This section looks for the biaxial strain in the (111) plane at which the strain normal to the plane of LiPb2IO6 (Fm-3m) is -1.2 %, within 0.2 %. All runs use PET-MAD-S 1.6 in UPET 0.3.1. The accessible settings are limited to -3, -1.5, +1.5 and +3 %, and no intermediate values can be run.

Starting at -1.5 %, the result is 1.1 %.

Because a crystal that is stretched in a plane usually gets thinner across it, a value that is too high indicates which side to search next. The choice is +1.5 %, giving -1.1 %. The search is complete, since this value is within the tolerance.